Which pressure brings the maximum atomic spin moment of Mn3SnN (R-3m) to 2.28 μB, within 0.06 μB? Calculations with PBE, done in GPAW, settle this. Runs are possible only at 0, 4, 8, 12 and 16 GPa.

Run 1 is at 0 GPa. It gives 2.53 μB. Run 1 was at an end of the available range. The value was too high. The search continues on the one remaining side. Setting 8 GPa gives 1.50 μB. Between 0 GPa and 8 GPa the value crosses the target. A run at 4 GPa follows and gives 2.25 μB. This is within the tolerance. The search ends. Interpolation between the runs puts exactly 2.28 μB at about 3.57 GPa.